### Selecting the biaxial strain in the (110) plane for a given volume per atom in NiO (rock salt)

This section seeks the biaxial strain in the (110) plane for which NiO (rock salt) attains a volume per atom of 9.422 Å³, allowing a deviation of 0.010 Å³. The volume per atom is calculated with PBE using VASP. Runs were possible at -1.6, -0.8, 0, +0.8 and +1.6 % only, and the discussion below is confined to these settings.

At 0 %, the initial calculation yields a value of 9.347 Å³. At +1.6 %, the calculation gives 9.484 Å³. This setting was selected because the preceding value was too low and because stretching a crystal usually gives it more volume. The straight line defined by the last two results crosses the target at roughly +0.88 %. The run at +0.8 %, the nearest setting, gives 9.415 Å³. This is sufficiently close to the target value of 9.422 Å³, and the search ends here.